We look for an effective hole mass of 2.553 mₑ, within 0.100 mₑ, among 11 crystals that contain aluminium, calculating one candidate at a time with PBE in VASP 6.6.1.

Earlier calculations give the band gap of each candidate:

```
candidate    structure  band gap (eV)
ScAl3N4             Pm           3.48
ScAlInBiO6          R3           3.05
AlGa4As5           R3m           0.36
Al3Sb2As         P-4m2           0.75
Al2Ga3SbAs4       Imm2           0.37
Al8AsP7             Cm           1.51
Sc2AlInN4        I-4m2           1.47
AlGa5As6            R3           0.39
LaScAl2O6          R32           3.72
AlGaInN3            Cc           1.57
Al5As2P3          Imm2           1.47
```

In earlier results for crystals that contain aluminium, the effective hole mass mostly rises with the band gap, so a larger band gap points to a larger effective hole mass. This guides our choice.

Candidate one is AlGa4As5, and its effective hole mass is 0.065 mₑ. Since the value is too low, the next candidate has a larger band gap: ScAlInBiO6 with 3.05 eV, giving 2.540 mₑ. This is the crystal we were looking for.